Goal: the pressure where Si6Ge7Pb2C (P3m1)'s lattice parameter a comes to 3.9060 Å, within 0.0010 Å. Calculations are done with r2SCAN in the unnamed plane-wave code. Runs are possible only at 0, 0.5, 1 and 1.5 GPa.

At 0 GPa, the first run gives 3.9246 Å. At this point the value is too high. The next setting follows from a known fact: pressure usually shortens the lattice parameters. So we take 1 GPa. This gives 3.9062 Å. The value lies within the tolerance, so we stop.